To find a crystal among 8 crystals that contain bismuth with a band gap of 0.51 eV, within 0.08 eV, the candidates were calculated one by one with RPBE, using SIESTA. The search made use of the mean atomic mass, known for every candidate, as listed in the following table.

```
candidate	mean atomic mass (u)
Zr6BiSb (P-6m2)	109.8
Mn2BiBr (P-6m2)	99.7
Pd6BiSb3Se4 (Cm)	109.2
K2CuBiBr6 (Fm-3m)	83.0
Ti6BiSb (P-6m2)	77.2
LiZrHfBiO6 (I-4)	58.2
KHf2BiO6 (Pmm2)	70.1
InBiF4 (Cmmm)	66.6
```

Earlier results for crystals that contain bismuth showed that those with a higher mean atomic mass mostly had a smaller band gap, and this guided the choice of candidates.

The calculation for InBiF4, the first candidate, gave 1.24 eV.

The result was too high. A candidate with a higher mean atomic mass was therefore chosen, K2CuBiBr6 at 83.0 u, and it gave 0.74 eV.

Since the result was too high, the next candidate was chosen with a higher mean atomic mass. This was Pd6BiSb3Se4 (109.2 u), which gave 0.00 eV.

This was too low, so a crystal with a lower mean atomic mass was tried next: Mn2BiBr, with a mean atomic mass of 99.7 u. It gave 0.55 eV.

This was the crystal that had been sought, and the search ended there.